Calculations with LDA in the unnamed code serve to find the biaxial strain in the (0001) plane at which the density of HfSeS (P3m1) equals 7.65 g/cm³ within 0.04 g/cm³. Runs could be performed at -3, -1.5, 0, +1.5 and +3 % and at no other settings.

A first calculation at 0 % gives 7.28 g/cm³. Since stretching a crystal usually lowers its density and the present value is too low, -1.5 % is the natural next setting. It yields 7.46 g/cm³. By a linear estimate from the last two runs, the target lies at about -3.1 %. The nearest setting, -3 %, yields 7.65 g/cm³. With this value inside the tolerance, no further runs are needed.